To find the biaxial strain in the (001) plane giving YSc5InN7 (Cm) an in-plane stress of 6.5 GPa (tolerance 0.8 GPa), a series of PBE calculations was run in CP2K. Permitted settings for the runs: -2, -1, +1 and +2 %.

The search starts at +1 %, with a result of 3.6 GPa.

More stretching needs more tensile stress, and the value so far is too low. The next run accordingly uses +2 % and yields 6.8 GPa.

This is within the tolerance, and the search ends.

For exactly 6.5 GPa, interpolation between the runs gives a setting of about +1.91 %.